The aim is to find which of 8 crystals of space group R3c has a formation energy of -1.53 eV/atom, within 0.08 eV/atom. The formation energy is calculated with r2SCAN+D3(BJ) in the unnamed plane-wave code, one candidate at a time.

Previous calculations supply the volume per atom of all candidates, as shown in the table below.

```
candidate  volume per atom (Å³)
SrTiO3                    11.83
InBiO3                    14.28
GaInS3                    19.90
MgTiO3                    10.08
CdTiO3                    11.17
ScAlO3                     9.65
AlBiO3                    10.97
CaTiO3                    11.19
```

Earlier results for crystals of space group R3c show that those with a larger volume per atom mostly have a higher formation energy. This trend guides the choice of the next candidate. The search starts with GaInS3. Its calculated formation energy is -0.77 eV/atom. Since the last result is too high, InBiO3 is chosen next for its smaller volume per atom of 14.28 Å³. The calculation gives -1.58 eV/atom. This crystal meets the requirement, and the search is complete after two runs.